Finding the share of Te replaced by S that gives CdTe (zinc blende) a chosen volume per atom

We look for the share of Te replaced by S at which the volume per atom of CdTe (zinc blende) reaches 24.94 Å³ within 0.50 Å³, and answer this with PET-OMAD-S calculations in UPET 0.3.1. Calculations are possible at 0, 25, 50, 75 and 100 % and at no intermediate or further settings.

We start at 0 % and obtain 34.27 Å³.

A first result above the target at the outermost setting leaves only one direction open. The search therefore turns to 25 % and finds 31.67 Å³.

A straight line through the two latest results crosses the target near 90 %. We therefore calculate at 100 %, the nearest setting, and get 24.74 Å³.

This is close enough to the target of 24.94 Å³, which ends the search after three runs.